In search of the right biaxial strain in the (100) plane: the maximum zone-centre phonon frequency without LO shift of MgZn2O3 (I-4m2)

At which biaxial strain in the (100) plane does the maximum zone-centre phonon frequency without LO shift of MgZn2O3 (I-4m2) come to 583 cm⁻¹, within 1 cm⁻¹? I tried to answer this with PBEsol calculations in VASP. Only the following settings could be computed: -1, 0, +1 and +2 %.

I started at 0 % and got 579 cm⁻¹. Too low, but a single run does not show which way the value moves. A second run at +1 % gives 574 cm⁻¹. Fitting a straight line to the last two runs points to about -0.8 %. The nearest setting, -1 %, gives 583 cm⁻¹. That is close enough to the target of 583 cm⁻¹, so the search ends after three runs.